Which of 14 crystals that contain arsenic had an electronic permittivity of 2.4, within 0.4? The electronic permittivity was calculated for one candidate at a time with PBE+D3(BJ) in VASP.

Below are the candidates together with their band gap, as found in earlier calculations.

```
candidate	structure	band gap (eV)
ZrAsBr	P3m1	1.331
AsF5	I4/m	3.683
LiAsNF	R3m	1.459
AsI3	P-31m	1.858
AsPI6	R3	1.869
SbAsI6	R3	1.875
HfAsI	P3m1	1.196
AsI3	R-3	1.977
AlAs	zinc blende	1.442
SbAsO4	P2_1/m	3.072
AgAsNF	R3m	0.816
AlAs	wurtzite	1.712
Sb2AsPO8	Pm	2.980
BiAsF10	P4/m	2.248
```

Earlier results for crystals that contain arsenic showed that those with a larger band gap mostly had a lower electronic permittivity, and this guided the choice.

The search began with AsI3 (R-3), which gave 8.7.

Since the value was above the target, AsF5 was tried next, with a larger band gap of 3.683 eV. The result was 2.2.

That was close enough to 2.4, so this crystal was the one the search had been looking for. It took two runs.